Finding a crystal with a specified minimum direct gap among crystals of four elements

We screen 9 crystals of four elements for a minimum direct gap of 1.653 eV, with a tolerance of 0.070 eV. Each calculation uses PBE+D3 in GPAW 26.7.0 and treats a single candidate. We used structures relaxed previously with r2SCAN.

Each candidate is listed with its known mean atomic mass.

\begin{tabular}{lrr}
\hline
candidate & structure & mean atomic mass (u) \\
\hline
Al8In2Sb5P5 & Cm & 60.5 \\
CsSnI2Br & P4/mmm & 117.1 \\
AlIn2AsP2 & Cm & 65.6 \\
CaMg2CdSe4 & Cm & 64.6 \\
LaLuAl2O6 & R32 & 46.4 \\
Zn2CdHgS4 & P3m1 & 71.5 \\
GaInAg2Se4 & I-4 & 89.5 \\
BeCdSn2P4 & I-4 & 60.3 \\
AlGa2In2As5 & Cm & 77.1 \\
\hline
\end{tabular}

In earlier results for crystals of four elements, a higher mean atomic mass usually accompanies a smaller minimum direct gap. Candidates are chosen with this in mind.

The first candidate is Al8In2Sb5P5. Its minimum direct gap comes out as 0.530 eV.

Since the value is below the target, we try LaLuAl2O6, with a lower mean atomic mass of 46.4 u. This gives 4.872 eV.

A straight line through the last two results puts the target at a mean atomic mass of about 56.9 u. Among the remaining candidates, BeCdSn2P4 comes nearest, at 60.3 u. It gives 0.859 eV.

A total of three runs did not yield the wanted crystal. The search rule, together with these results, points to a mean atomic mass between 46.4 u and 60.3 u. None of the untried candidates has a mean atomic mass within these bounds. The result closest to the target was that of BeCdSn2P4, at 0.859 eV.